For InS (single layer), I searched for the strain along a shortest lattice vector under uniaxial stress that gives a minimum direct gap of 2.635 eV within 0.020 eV, using calculations with HSE06@PBE in GPAW 26.7.0. Before these calculations, I had relaxed the crystal structures with PBEsol. The settings available to me were 0, +1.5, +3 and +4.5 %, and no others.

At 0 %, where I began, the value came out as 2.854 eV. The starting setting was already at the limit of the range, and the value was too high, so only one direction was left to search. The run with +1.5 % gave 2.748 eV.

A straight line through the last two runs reaches the target at about +3.1 %. The nearest setting I could use was +3 %, and it gave 2.637 eV. That is close enough to the target of 2.635 eV, and the search ended after three runs.